Goal: the share of Sr replaced by Ca at which the mean nearest-neighbour distance of Sr2HgSn (I4/mmm) reaches 3.48 Å, within 0.01 Å. Calculations use BLYP in SIESTA 5.4.2. Calculations can be done for 0, 25, 50, 75 and 100 % and for no other settings.

First setting 25 %. The value comes out as 3.51 Å. This is too high. One run does not show which way to go, so a second run is made at 0 %. It gives 3.57 Å.

The last step went the wrong way. The next run is at 50 %, on the other side. It gives 3.48 Å. This lies within the tolerance. The search ends.

The runs described so far are collected in the table below, first to last.

```json
[
  {"share replaced (%)": 25, "mean nearest-neighbour distance (Å)": 3.51},
  {"share replaced (%)": 0, "mean nearest-neighbour distance (Å)": 3.57},
  {"share replaced (%)": 50, "mean nearest-neighbour distance (Å)": 3.48}
]
```